Candidates among point defects in crystals that contain titanium with a prescribed substitution energy

To find a crystal with a substitution energy of 6.975 eV (tolerance 0.300 eV) among 13 point defects in crystals that contain titanium, we calculated candidates individually with PET-OMAD-S in UPET. The change in volume per atom of each candidate, known from earlier calculations, is listed in the following table.

```
candidate,crystal structure,defect,change in volume (%)
TiNb3N4,Imm2,"Pb-doped, cell of 32 atoms",3.441
Ti3Al2W3C4,P-3m1,"Nb-doped, cell of 48 atoms",0.332
Ti2Ag,I4/mmm,"Au-doped, cell of 27 atoms",-0.175
HfTiGa4,I-4m2,"Hg-doped, cell of 24 atoms",1.554
TiAl6Mo,P4/mmm,"Zr-doped, −1.2% biaxial strain in the (001) plane, cell of 32 atoms",0.781
Ti3Al5,Pmmm,"Pb-doped, cell of 32 atoms",1.579
TiTaCN,P4/mmm,"Sb-doped, cell of 32 atoms",2.146
TiAl4Cu,I4/mmm,"Ge-doped, cell of 24 atoms",-0.546
ZrTiInN,P-6m2,"Cd-doped, cell of 32 atoms",-0.115
TiCo2,cubic Laves,"Nb-doped, cell of 24 atoms",0.532
Hf2TiC3,Cmmm,"Mo-doped, cell of 24 atoms",-0.383
Ba2TiNbO6,P4/mmm,"Sn-doped, cell of 40 atoms",1.446
ZrTi2N3,I4/mmm,"Nb-doped, cell of 30 atoms",0.718
```

The choice of the next candidate was based on earlier results for point defects in crystals that contain titanium, in which a larger change in volume per atom mostly accompanies a higher substitution energy.

The first candidate, Zr-doped TiAl6Mo, gives a substitution energy of -0.055 eV.

The result falls short of the target. Moving to a larger change in volume per atom, we calculated Sb-doped TiTaCN (2.146 %) and obtained 6.761 eV.

The search among crystals stopped here, with the sought crystal identified after two runs.